## Finding the share of Se replaced by S at which CsYHgSe3 (Cmcm) has the required volume per atom

r2SCAN calculations in VASP 6.6.1 are used to find at which share of Se replaced by S the volume per atom of CsYHgSe3 (Cmcm) equals 29.747 Å³, within 0.100 Å³. Calculations can be carried out only at the following settings: 0, 16.7, 50, 83.3 and 100 %.

The search starts at 50 %, which gives 30.757 Å³.
This is too high, and one run does not show which way to go, so a second run is made at 83.3 %. It gives 29.690 Å³.
Here the result falls within the tolerance, which concludes the search.
An interpolation between the runs places exactly 29.747 Å³ at about 81.5 %.